**Setting the minimum direct gap of SiGe5N8 (F-43m) by varying the biaxial strain in the (111) plane**

At which biaxial strain in the (111) plane does the minimum direct gap of SiGe5N8 (F-43m) reach 1.765 eV, within 0.030 eV? Runs with PBE in VASP 6.6.1 answer this. The available settings are 0, +1, +2 and +3 %. No other setting can be run.

The first run, at 0 %, gives 1.912 eV.

The first run used the setting at one end of the range, and its result was too high. Only settings on one side remain, so the next run used +1 %, which gave 1.776 eV. That result is within the tolerance, and the search stops after two runs.